Here we search for the pressure that gives Li2AgSn (F-43m) a Fermi velocity of 10.10 ×10⁵ m/s, within 0.07 ×10⁵ m/s. Each run is a calculation with LDA in Elk. Before these calculations, the crystal structures had been relaxed with a different method, PBEsol. Only the settings 0, 5, 10 and 20 GPa can be used for the runs, so we have to pick from this list.

The calculation at 5 GPa comes first and gives 10.64 ×10⁵ m/s. That is too high, and one run alone does not tell us which way to go, so we make a second run at 0 GPa. It gives 10.14 ×10⁵ m/s. Good, that lies within the tolerance of the target value. The search ends here.